### The mean nearest-neighbour distance of Si5Ge (P3m1) as the biaxial strain in the (0001) plane is varied

Using VASP and PBEsol, we look for the biaxial strain in the (0001) plane at which the calculated mean nearest-neighbour distance of Si5Ge (P3m1) equals 2.3692 Å, allowing a deviation of 0.0006 Å. The calculations in this exercise can only be run at the following settings: 0, +0.75, +1.5 and +2.25 %.

Our first run is at +1.5 %, and it comes out at 2.3675 Å. Our current result is too low, and we know that stretching a crystal usually moves its atoms apart. This tells us which side of the range to search, and the next run, with +2.25 %, gives 2.3705 Å. The search ends without a match. The neighbouring settings +1.5 % and +2.25 % give results on either side of the target of 2.3692 Å, but neither falls within the tolerance. The closer of the two is +2.25 %, with 2.3705 Å, and a straight line between the two results would reach the target at about +1.93 %.